Searching crystals that contain aluminium for a wanted shear modulus

Using PET-OMAD-S in UPET, we calculate the shear modulus of 10 crystals that contain aluminium one by one until we find a shear modulus of 25.5 GPa within 0.9 GPa.

The table below lists the formation energy for each candidate, taken from earlier calculations.

```
candidate           formation energy (eV/atom)
Al3In3AsP5 (Cm)                        -0.3547
Al3GaAg4S8 (C2)                        -0.7007
Al3AsP2 (I-4m2)                        -0.5186
Al6AsP5 (P3m1)                         -0.5415
Al2Ga3As2P3 (Cm)                       -0.4138
AlGaIn6As8 (Pm)                        -0.2184
ScAl2InSb4 (Pmm2)                      -0.1431
AlTlPt4P3I3 (P3m1)                     -0.2949
Ti2AlCu (Pmmm)                         -0.2258
AlGaS3 (R3c)                           -0.8294
```

What we know from crystals that contain aluminium is that a higher formation energy tends to come with a lower shear modulus. The choice of candidates follows from this.

The first candidate is Ti2AlCu, and its shear modulus comes out as 39.5 GPa. The value exceeds the target. Next is ScAl2InSb4, with a higher formation energy, namely -0.1431 eV/atom. The calculation gives 13.7 GPa. Drawing a straight line through the last two results, we expect the target at a formation energy of roughly -0.1809 eV/atom. We take AlGaIn6As8 (-0.2184 eV/atom) and obtain 25.9 GPa. So this is the crystal we were looking for.